The search concerns Se2C (Pa-3): which pressure gives a volume per atom of 25.193 Å³, within 0.300 Å³? It is carried out with rVV10 in the unnamed plane-wave code. Runs are restricted to the settings 0, 1.5, 3 and 6 GPa.

First, 0 GPa is tried, giving 28.922 Å³. The value so far is too high. Since pressure lowers the volume per atom, 3 GPa was run next. It gave 24.261 Å³. The results at 0 GPa and 3 GPa bracket the target. At 1.5 GPa, in between, 25.955 Å³ is obtained. No setting meets the target. The results for the neighbouring settings 1.5 GPa and 3 GPa bracket 25.193 Å³, yet both fall outside the tolerance. 1.5 GPa comes closest, at 25.955 Å³. A straight line between the two results reaches the target near 2.2 GPa.